The aim is to find the strain along a shortest lattice vector under uniaxial stress at which WS2 (single layer) has a minimum direct gap of 1.754 eV, to within 0.010 eV. Each trial setting is calculated with rSCAN using GPAW 26.7.0. Runs are available at 0, +1.5, +3 and +4.5 % and at no other settings.

The search opens with a run at 0 %, which gives 1.926 eV. With the first run at a limit of the range and its value too high, the remaining choices all lie on one side. The run at +3 % yields 1.760 eV. This is within the tolerance, so the search is complete.